Using SevenNet-l3i5 in SevenNet, we calculate the transverse speed of sound of 10 crystals that contain niobium one by one until we find a transverse speed of sound of 4.2 km/s within 0.1 km/s. From earlier calculations we have the following values of volume per atom for the candidates.

```
candidate    structure  volume per atom (Å³)
TaNbO4          P2_1/c                 12.18
Ba2TiNbO6       P4/mmm                 13.78
TaNbAsP             Cm                 17.01
NbAlWC           P-6m2                 14.20
HfTiTaNbO8        Cmm2                 12.07
Ba2CeNbO6       P4/mmm                 16.26
TaNbS8            P422                 19.18
NbV2B6            R-3m                  8.47
Ti3Nb3Al2C4       P3m1                 13.23
TiNbO4            Imm2                 18.56
```

What we know from crystals that contain niobium is that a larger volume per atom tends to come with a lower transverse speed of sound. The choice of candidates follows from this.

Starting with TaNbAsP, we find a transverse speed of sound of 3.1 km/s. As the value falls short of the target, the next candidate is chosen with a smaller volume per atom. This is TaNbO4 (12.18 Å³), which yields 3.1 km/s. With the value too low, the next choice is NbV2B6, which has a smaller volume per atom of 8.47 Å³ and gives 5.1 km/s. The value exceeds the target. Next is HfTiTaNbO8, with a larger volume per atom, namely 12.07 Å³. The calculation gives 3.2 km/s. At this point the search has to stop. We were aiming for 4.2 km/s, and the rule we followed, together with what the calculations gave, narrows the volume per atom to between 8.47 Å³ and 12.07 Å³. No untried candidate sits in that interval. Of all four runs, the one for NbV2B6 came nearest, at 5.1 km/s.